Find the thickness of a film with (010) faces for which the ionisation energy of Ga4SbAsP2 (Cm) equals 4.97 eV, within 0.01 eV. The calculations use PBEsol and run in VASP. Only the following settings can be computed: 4, 6, 8 and 10 Å.

Start with 4 Å. The calculation returns 5.26 eV. The first run used a setting at one end of the range, and its value is too high. Only settings on one side remain. The next run uses 8 Å. It gives 5.02 eV.

The value moved toward the target but did not reach it. So we continue to 10 Å. It gives 4.97 eV. This value is close enough to the target of 4.97 eV. The search stops here.

All runs so far are collected in the following table, in order.

| thickness (Å) | ionisation energy (eV) |
|---|---|
| 4 | 5.26 |
| 8 | 5.02 |
| 10 | 4.97 |